We now use VASP 6.6.1 and PBEsol to find out at what share of Ir replaced by Cu the density of YIr (CsCl type) comes to 6.15 g/cm³, allowing a tolerance of 0.30 g/cm³. Only the following settings are available for the runs: 0, 25, 50, 75 and 100 %.

A first run at 75 % returns 7.74 g/cm³.

Too high, then. One run alone does not show the direction, so we also run at 100 %, which gives 6.31 g/cm³.

That falls within the tolerance, and the search is complete.